We calculate the effective electron mass of 16 crystals that contain gallium one after another, with r2SCAN in VASP 6.6.1, until one lands within 0.020 mₑ of 0.331 mₑ.

The table lists the band gap of every candidate, taken from earlier calculations.

| candidate | structure | band gap (eV) |
|---|---|---|
| Ga3As2P | Cc | 1.4 |
| ScGaCu2O4 | Imm2 | 1.7 |
| LiGaNiCl6 | P-31c | 1.8 |
| Al3Ga3SbAs3P2 | Cm | 1.1 |
| GaIn2AsP2 | Cc | 1.0 |
| AlGaCu2Te4 | I-4 | 1.0 |
| Sr3Ga2O6 | I4/mmm | 1.7 |
| Mg4GaInAg2S8 | Amm2 | 2.4 |
| Y2GaN3 | I4/mmm | 1.2 |
| LuGaO3 | P6_3/mmc | 3.0 |
| Ga3InAsP3 | Cm | 1.4 |
| AlGa2BAs4 | Cm | 0.8 |
| Al2GaN3 | Immm | 3.4 |
| AlGaAg2S4 | I-42m | 1.5 |
| Mg2AlGa3O8 | R-3m | 4.3 |
| Ga4In2SbAs3P2 | P1 | 0.7 |

Among crystals that contain gallium, earlier results show that a larger band gap mostly goes with a larger effective electron mass. This guides the choice. The search begins with Al2GaN3, whose effective electron mass is 0.392 mₑ. That is too high, so the next candidate has a smaller band gap: LuGaO3, at 3.0 eV. It gives 0.335 mₑ. This crystal is the one the search looks for, and the search ends after two runs.